### Finding the biaxial strain in the (110) plane that gives TiRu (CsCl type) a chosen volume per atom

The task is to find the biaxial strain in the (110) plane at which TiRu (CsCl type) has a volume per atom of 14.73 Å³. A result within 0.03 Å³ counts. We use PBE in VASP 6.6.1. The answer must come from the settings we can actually run. Those are -1.6, -0.8, 0, +0.8 and +1.6 %, and only those.

First try: 0 %. This gives 14.60 Å³. We are too low at the moment. Recall that stretching a crystal usually gives it more volume. This points us to +1.6 %, which gives 14.85 Å³. From a straight line through the last two results, we expect the target near +0.83 %. The nearest setting on offer is +0.8 %. There we get 14.73 Å³. That is within the tolerance, so the search ends.